This exercise finds the share of As replaced by P giving ZnInAsTe (R3m) a maximum zone-centre vibration frequency of 344.80 cm⁻¹, within 4.00 cm⁻¹. All runs are HISS calculations in the unnamed plane-wave code. The calculations can be set up for the following settings and no others: 0, 33.3, 66.7 and 100 %.

Starting at 100 % gives 352.52 cm⁻¹.

The first result, taken at an end of the range, was too high. This leaves only one direction open. Running with 66.7 % gives 343.41 cm⁻¹. This meets the target of 344.80 cm⁻¹ within the tolerance, and the search stops.